Among 10 crystals that contain aluminium, I looked for one with a minimum direct gap of 1.326 eV (within 0.080 eV), calculating candidates one by one with PBEsol in VASP 6.6.1.

From earlier calculations, the volume per atom is already available for all candidates:

\begin{tabular}{lrr}
\hline
candidate & structure & volume per atom (Å³) \\
\hline
AlGa3S6 & R3 & 17.7 \\
CdAl2O4 & Cmcm & 9.5 \\
Al5Ga2Sb2As5 & R3m & 24.5 \\
Al5InSb6 & P31m & 30.1 \\
Al5AsP4 & R3m & 20.9 \\
Sc2AlGa3PN5 & P3 & 13.3 \\
AlAgSe2 & I-42d & 24.1 \\
AlGa2In2N5 & Imm2 & 12.7 \\
YAlIn2N4 & C2/m & 12.0 \\
Lu2ScAlO6 & C2/m & 11.0 \\
\hline
\end{tabular}

For crystals that contain aluminium, previous results indicate that the volume per atom and the minimum direct gap tend to move in opposite directions: where the volume per atom is larger, the minimum direct gap is mostly smaller. This informs the order of candidates.

Starting with Al5Ga2Sb2As5, the result is 0.376 eV.

That is too low, so the next candidate should have a smaller volume per atom: AlGa3S6, at 17.7 Å³. It gave 1.280 eV.

This is the crystal in question, and the search ends after two runs.